The task: among 8 crystals of space group P3m1 that contain sulfur, find one with a Grüneisen parameter of 0.814, within 0.010. Each candidate is calculated in turn with PBEsol in Quantum ESPRESSO. Below is the shear modulus of each candidate, taken from earlier calculations.

| candidate | shear modulus (GPa) |
|---|---|
| CdHgSeS | 15 |
| Mg2HgS3 | 17 |
| ZnHgS2 | 22 |
| CdHgS2 | 16 |
| Cd2HgS3 | 17 |
| MgCdSeS | 16 |
| ZnBeS2 | 45 |
| ZnCdSeS | 21 |

Among crystals of space group P3m1 that contain sulfur, a higher shear modulus mostly goes with a larger Grüneisen parameter. Earlier results show this. We use it to pick the next candidate.

The search begins with ZnCdSeS. It gives 0.627.

Too low. We move to a higher shear modulus and pick ZnHgS2 (22 GPa). The result is 0.443.

This goes against the rule of thumb. ZnHgS2 moved the result away from the target. Other factors matter besides shear modulus. The search continues. Since the value is too low, we choose ZnBeS2, which has a higher shear modulus of 45 GPa. The calculation yields 0.820.

The result matches 0.814 within the tolerance. The search among the crystals stops here.